# Finding the strain along [100] under uniaxial stress at which ZrTi3N4 (Cmmm) reaches a target density

To answer at which strain along [100] under uniaxial stress the density of ZrTi3N4 (Cmmm) reaches 5.789 g/cm³ within 0.005 g/cm³, runs with PBE in Quantum ESPRESSO are carried out. Only the settings 0, +1, +2 and +3 % were available for the runs.

A first run is made at 0 % and gives 5.853 g/cm³. It is known that stretching a crystal usually lowers its density. With the present value too high, the next run therefore uses +1 %, which yields 5.822 g/cm³. The last two runs, joined by a straight line, place the target at about +2.1 %. At +2 %, the nearest setting to that, the result is 5.791 g/cm³. This is within the tolerance, so the search ends here.